Goal: find the share of B replaced by Al at which the lattice parameter a of NbB2 (P6/mmm) reaches 3.1630 Å, within 0.0060 Å. Calculations with HSE06 in the unnamed code answer this. Calculations are available at 0, 2.78, 6.25 and 12.5 % and at no other settings.

At 12.5 % the result is 3.2257 Å. 2.78 % comes next, because the first run, made at an extreme setting, gave too high a value and left settings on one side only. Result: 3.1236 Å. Drawing a straight line through the last two results puts the target near 6.5 %. Next run at 6.25 %, the nearest available, gives 3.1592 Å. This is within the tolerance, so the search ends.